This memo describes a search for the biaxial strain in the (001) plane at which CaLiSb (P4/nmm) has a maximum zone-centre phonon frequency without LO shift of 385 cm⁻¹, with a tolerance of 1 cm⁻¹. The calculations use PET-OMat-S+D3(BJ) in UPET. Calculations are available only at the following settings: 0, +1, +2 and +3 %.

The first run, at 0 %, gives 396 cm⁻¹. With the first run at the limit of the range giving too high a value, the remaining settings all lie on one side of it. Of these, +1 % is taken next. The result is 393 cm⁻¹. The linear estimate based on the last two runs is approximately +3.7 %. The closest setting that can be used is +3 %, and it yields 386 cm⁻¹. The result agrees with the target of 385 cm⁻¹ within the tolerance, so no further runs are needed.